## Target band gap within crystals of three elements: candidate search

Which of 10 crystals of three elements has a band gap of 2.846 eV, within 0.100 eV? Candidates are calculated one after another with PBE in Quantum ESPRESSO 7.5. The following table gives the mean atomic mass of each candidate, known in advance.

| candidate | mean atomic mass (u) |
|---|---|
| CdSO4 (Cmcm) | 34.74 |
| HfTiO4 (Cm) | 48.39 |
| MgZnS2 (P-4m2) | 38.45 |
| ScAlBr6 (R-3) | 68.92 |
| AsH4F (P6_3mc) | 16.33 |
| Hf2TeN (Pmm2) | 124.65 |
| FeCo2Si (Heusler) | 50.45 |
| Hg2NF (R3m) | 108.55 |
| Mg2CdO3 (P3m1) | 34.84 |
| Co3NiSi8 (C2/m) | 38.35 |

The choice is guided by a trend seen in earlier results for crystals of three elements: as the mean atomic mass rises, the band gap mostly falls. FeCo2Si is calculated first, giving 0.000 eV. Too low. A lower mean atomic mass is chosen next, that of CdSO4 (34.74 u), which yields 2.861 eV. This matches 2.846 eV within the tolerance, so the search is concluded with this crystal.